### Workflow record: volume per atom of Si6Ge5C5 (Cm) controlled by pressure

At which pressure would the volume per atom of Si6Ge5C5 (Cm) come to 12.92 Å³, within 0.10 Å³? This was determined by LDA calculations in the unnamed code. Calculations could be carried out only at 0, 4, 8 and 12 GPa.

At 12 GPa, the first run gave 12.62 Å³. The run left the value too low. As pressure lowers the volume per atom, the setting was moved to 4 GPa, and the result was 13.67 Å³.

A straight line through the last two runs reached the target at about 9.7 GPa. The nearest setting available was 8 GPa, which gave 13.32 Å³. No available setting met the tolerance. Settings 8 GPa and 12 GPa were neighbours whose results bracketed the target of 12.92 Å³, yet both fell outside the tolerance. The closest result, 12.62 Å³, came from 12 GPa. Linear interpolation between them placed the target at about 10.3 GPa.

The table below lists every run described above, in the order in which it was carried out.

```json
[
  {"pressure (GPa)": 12, "volume per atom (Å³)": 12.62},
  {"pressure (GPa)": 4, "volume per atom (Å³)": 13.67},
  {"pressure (GPa)": 8, "volume per atom (Å³)": 13.32}
]
```